To find the biaxial strain in the (001) plane at which WMo (Cmme) has a volume per atom of 15.502 Å³, within 0.030 Å³, a series of r2SCAN calculations was run in the unnamed code. Only the settings -1.6, -0.8, 0, +0.8 and +1.6 % were available for the runs.

The first run, at 0 %, gives 15.778 Å³. At this point the result is too high. It is known that stretching a crystal usually gives it more volume. This points the search toward -0.8 %, where the value is 15.639 Å³. From the last two runs, a linear estimate puts the target at about -1.59 %. The closest setting available is -1.6 %, and there the result is 15.490 Å³. After three runs, the target is reached: -1.6 % gives 15.490 Å³, close enough to 15.502 Å³.